We search 9 crystals of three elements for one with a maximum zone-centre phonon frequency without LO shift of 863 cm⁻¹ to within 20 cm⁻¹. Candidates are calculated one after another using MACE-MPA-0+D3(BJ) in MACE. As a starting point, the table below gives the volume per atom of each candidate, taken from earlier calculations.

| candidate | volume per atom (Å³) |
|---|---|
| La5AlO9 (P3m1) | 15.0 |
| K2BrCl (R-3m) | 33.1 |
| In2SeS2 (Imm2) | 27.1 |
| MgSn5O6 (P4mm) | 17.9 |
| NbAlO4 (Pnc2) | 10.3 |
| LuNbO4 (P-4m2) | 11.1 |
| Hg3SeS2 (P3m1) | 27.3 |
| Sn3Se2S4 (P-1) | 23.2 |
| InBi3S6 (R3m) | 24.9 |

Earlier results for crystals of three elements show a tendency for the maximum zone-centre phonon frequency without LO shift to be lower when the volume per atom is larger. This is used to guide the selection. For Sn3Se2S4, the first candidate, the maximum zone-centre phonon frequency without LO shift comes out as 301 cm⁻¹. Since the result is too low, the next candidate should have a smaller volume per atom. We choose NbAlO4, with 10.3 Å³, and obtain 849 cm⁻¹. This crystal is therefore the one that was sought, and the search ends after two runs.